The question was at which biaxial strain in the (001) plane the volume per atom of Al2CoO4 (spinel) would reach 9.624 Å³, within 0.010 Å³, and we answered it with PBEsol calculations in GPAW. Only the settings 0, +1.2, +2.4 and +3.6 % are admissible for the calculations.

We opened with a run at 0 %. It returned 9.527 Å³.

Since stretching a crystal usually gives it more volume, and our value was too low, we went to +1.2 % next. It came out at 9.623 Å³. This result was close enough to the target of 9.624 Å³, and the search ended after two runs.